We look for the biaxial strain in the (0001) plane that gives B6PN5 (R3) a band gap of 3.303 eV, within 0.030 eV, using PBEsol calculations in VASP. The available runs cover -3.6, -2.4, -1.2 and 0 % and nothing in between.

Starting from −2.4 %, the calculation gives 3.121 eV. The value is below the target. One point gives no direction, so we try −3.6 % next and get 2.920 eV. A linear estimate based on the last two runs lands at about −1.3 %, so the next run uses −1.2 %, the nearest available setting. It gives 3.296 eV. The value meets the target of 3.303 eV within the tolerance. The search is complete after three runs.